Which biaxial strain in the (001) plane puts the strain normal to the plane of NiCu2Sn (Cmcm) where I want it

I want to find the biaxial strain in the (001) plane at which the strain normal to the plane of NiCu2Sn (Cmcm) reaches 0.9 %, within 0.1 %, using PBE calculations in VASP. For this, I am restricted to runs at -1, -0.5, +0.5 and +1 %.

The first run, at −0.5 %, gives 0.5 %.

The current value is too low, and a crystal that is stretched in a plane usually gets thinner across it. That points me to −1 %, which came out at 0.9 %. That matches 0.9 % within tolerance. Done.